Here the task is to find, among 11 crystals that contain oxygen, a crystal whose minimum direct gap is 1.4 eV, with a tolerance of 0.1 eV. Each candidate is calculated separately with N12, running VASP.

From earlier calculations I already know the volume per atom of each candidate:

```
candidate         structure  volume per atom (Å³)
BaZn3O4                Cmmm                15.432
BeO               rock salt                 5.806
MgTiO3                  R3c                 9.981
ZrO2               I4_1/amd                14.032
HfTiZn2O6                R3                10.655
BaTiO3     cubic perovskite                12.466
Li2O                 rutile                 9.295
Zr2SiGeO8               I-4                 9.947
CaO               rock salt                13.447
ZrO2                   Pbcn                12.179
Bi2SeO2              I4/mmm                18.289
```

For crystals that contain oxygen, I know from earlier results that the minimum direct gap mostly falls as the volume per atom rises. Where I need a smaller minimum direct gap, I pick a candidate whose volume per atom is larger.

For ZrO2 (I4_1/amd), the first candidate, I find 4.3 eV. That is too high, so I turn to a crystal with a larger volume per atom: Bi2SeO2, at 18.289 Å³. It gives 1.4 eV. That meets the target 1.4 eV within the tolerance, so the search ends with this crystal.